### H4C4NO (C2/c): pressure required for a given minimum direct gap

Task: find the pressure that brings the minimum direct gap of H4C4NO (C2/c) to 3.56 eV (tolerance 0.01 eV). Method: HSE06+D3(BJ), program: the unnamed code. Admissible settings: 0, 1.5, 3 and 4.5 GPa. No intermediate values can be computed.

Starting at 4.5 GPa gives 3.50 eV.

The first run, made at the end of the available range, gave too low a value. This leaves the settings on one side only. Of these, 1.5 GPa is next, and it yields 3.64 eV.

The linear estimate from the last two runs is about 3.2 GPa. The next run is at the nearest setting, 3 GPa, and gives 3.56 eV.

The tolerance is met, so no further run is needed.